**Search of films that contain antimony for a specified value of work function**

From a set of 13 films that contain antimony, a crystal with a work function of 4.51 eV is sought, with a tolerance of 0.02 eV. The work function is computed for one candidate at a time using PBE in VASP. The mean nearest-neighbour distance of each candidate is known from earlier calculations and is listed below.

| candidate | crystal structure | film | mean nearest-neighbour distance (Å) |
|---|---|---|---|
| La2Sb(100) | I4/mmm | 9.3 Å | 3.268 |
| SnSb(001) | rock salt | 15.5 Å | 2.999 |
| BiSbTe2Se(010) | Cm | 6.4 Å | 2.819 |
| AuBiSb(111) | – | 8 Å, Sb at the surface | 3.011 |
| RuSb2(100) | Pnnm | 6.0 Å | 2.562 |
| YPd2Sb2(100) | P4/nmm | 6.7 Å | 2.715 |
| HgSb4(001) | P2_1/c | 9.5 Å | 2.888 |
| LaSbTe(100) | P4/nmm | 6.6 Å | 3.151 |
| InAlSb2(010) | Cm | 11.5 Å | 2.861 |
| MnSb4(110) | C2/m | 11.8 Å | 2.676 |
| NiSb2(100) | Pnnm | 7.8 Å | 2.484 |
| Ga2Ni3Sb2(001) | C2/m | 5.1 Å | 2.459 |
| TiCuSb(10-10) | P6_3/mmc | 7.8 Å | 2.666 |

Previous calculations on films that contain antimony show a tendency for the work function to be smaller when the mean nearest-neighbour distance is larger. This tendency informs the choice of the next candidate.

The search begins with AuBiSb(111). Its work function is calculated to be 4.46 eV. As the result is too low, a candidate with a smaller mean nearest-neighbour distance is taken next. For SnSb(001) (2.999 Å), the calculation gives 4.22 eV. The calculation for SnSb(001) moves the result away from the target. Since this contradicts the rule of thumb, the mean nearest-neighbour distance cannot be the only relevant factor. The search proceeds with the remaining candidates. Since the result falls short of the target, the next candidate should have a smaller mean nearest-neighbour distance. InAlSb2(010), at 2.861 Å, is selected and yields 4.28 eV. Being below the target, this result points to a crystal with a smaller mean nearest-neighbour distance. YPd2Sb2(100), whose mean nearest-neighbour distance is 2.715 Å, gives 3.90 eV. Contrary to expectation, the result for YPd2Sb2(100) is further from the target. The mean nearest-neighbour distance alone does not account for the behaviour, and the search continues. Since the result falls short of the target, the next candidate should have a smaller mean nearest-neighbour distance. Ga2Ni3Sb2(001), at 2.459 Å, is selected and yields 4.51 eV. The value agrees with the target of 4.51 eV within the tolerance, so this crystal is the one being looked for.